PBEsol calculations in Quantum ESPRESSO are used to find the pressure at which the minimum direct gap of GaP (zinc blende) equals 2.5 eV to within 0.1 eV. Runs are available at 0, 2, 4 and 8 GPa and at no other settings.

A first calculation at 4 GPa returns 2.2 eV. Since the result is below the target and one run gives no direction, we add a run at 8 GPa, which yields 2.5 eV. This is within the tolerance, so the search is complete.